The task is to identify which of 9 zirconium-doped crystals that contain boron has a change in volume per atom of 1.224 %, within 0.090 %. The change in volume per atom is calculated with r2SCAN in VASP 6.6.1, one candidate at a time.

The table below lists the distance to the site's neighbours of the candidates, taken from earlier calculations.

```
candidate  crystal structure                      defect  mean distance to neighbours (Å)
LaB6                   Pm-3m  Zr-doped, cell of 28 atoms                           3.0922
YB2                   P6/mmm  Zr-doped, cell of 24 atoms                           2.6450
NbB2                  P6/mmm  Zr-doped, cell of 24 atoms                           2.4703
BaTiB2O6                 R-3  Zr-doped, cell of 40 atoms                           2.0713
YB6                    Pm-3m  Zr-doped, cell of 28 atoms                           3.0642
HfB2                  P6/mmm  Zr-doped, cell of 24 atoms                           2.5234
Sc2BC2                I4/mmm  Zr-doped, cell of 25 atoms                           2.3356
TiB2                  P6/mmm  Zr-doped, cell of 54 atoms                           2.4295
ThB6                   Pm-3m  Zr-doped, cell of 28 atoms                           3.0802
```

For zirconium-doped crystals that contain boron, earlier results indicate that the change in volume per atom is mostly smaller where the distance to the site's neighbours is larger. This trend is used to choose the next candidate.

1. For Zr-doped YB6, the first candidate, the change in volume per atom comes out as 0.121 %.
2. The value is below the target. A smaller distance to the site's neighbours is therefore sought, and Zr-doped YB2 (2.6450 Å) is calculated next, giving -2.106 %.
3. The result for Zr-doped YB2 moved away from the target, contrary to the rule of thumb. The distance to the site's neighbours is evidently not the only factor, and the search continues. As the result falls short of the target, the next candidate should have a smaller distance to the site's neighbours. Zr-doped BaTiB2O6, at 2.0713 Å, is chosen and yields 2.227 %.
4. As the result exceeds the target, the next candidate should have a larger distance to the site's neighbours. Zr-doped TiB2, at 2.4295 Å, is chosen and yields 1.285 %.

It is thus the crystal that was sought, and the search ends here.